Adjusting the mean nearest-neighbour distance of Mo4Se3S5 (Pm) by varying the biaxial strain in the (001) plane

For Mo4Se3S5 (Pm), the biaxial strain in the (001) plane is to be found at which the mean nearest-neighbour distance comes to 2.438 Å ± 0.001 Å. Each setting is calculated with PBE+D3(BJ) in VASP 6.6.1. We can perform runs at -1.6, -0.8, 0, +0.8 and +1.6 %, but at no other settings.

A first calculation at 0 % returns 2.428 Å. So far the result is too low. It is known that stretching a crystal usually moves its atoms apart. The search therefore continues with +0.8 %, and the calculation returns 2.433 Å. Assuming a straight-line dependence through the last two runs, the target would be met at about +1.60 %. At +1.6 %, the nearest available setting, the result is 2.438 Å. The deviation from the target is now within the tolerance. The search therefore ends after three runs.

To close the protocol, the runs are listed below in the same order in which they were made.

```
strain (%)	mean nearest-neighbour distance (Å)
0	2.428
0.8	2.433
1.6	2.438
```